# Tuning the density of YZnIn (Imma) through the strain along [010] under uniaxial stress

We look for the strain along [010] under uniaxial stress that brings the density of YZnIn (Imma) to 6.679 g/cm³, with a tolerance of 0.004 g/cm³. The calculations use CHGNet 0.3.0 as implemented in the chgnet package. The calculations are limited to a fixed set of settings, namely -3, -1.5, 0, +1.5 and +3 %.

The first run, at 0 %, gives 6.639 g/cm³.

So far the value is too low. Since stretching a crystal usually lowers its density, the next run moves to the side that this points to, with −3 %, and gives 6.680 g/cm³. With the result inside the tolerance around the target of 6.679 g/cm³, the search is complete.